This entry searches 9 crystals of three elements for an effective electron mass of 0.10 mₑ. A deviation of 0.02 mₑ is accepted. Each candidate is calculated in turn with r2SCAN in VASP 6.6.1. The table below lists one value per candidate. That value is the band gap, taken from earlier calculations.

```
candidate  structure  band gap (eV)
Cd6TeSe5          Cm          0.829
Ca2MgS3        P-3m1          2.970
Al5GaP6         P3m1          1.831
Sc2CdS4       spinel          1.365
Zr2GeO6         C222          5.046
Cd3HgTe4         R3m          0.513
Na3BrCl2       P-6m2          4.697
ScAlO3           R3c          5.228
ZnSiN2           R3m          1.139
```

For crystals of three elements, the band gap and the effective electron mass tend to rise together. A larger band gap usually means a larger effective electron mass. The search uses this pattern.

The calculation for Sc2CdS4 comes first. Its effective electron mass is 0.30 mₑ. This is above the target. The next candidate should have a smaller band gap. The choice is ZnSiN2 (1.139 eV), which gives 0.25 mₑ. The value is too high. The search moves to a smaller band gap. For Cd6TeSe5, with 0.829 eV, the result is 0.09 mₑ. This result meets the target of 0.10 mₑ. The search ends with this crystal.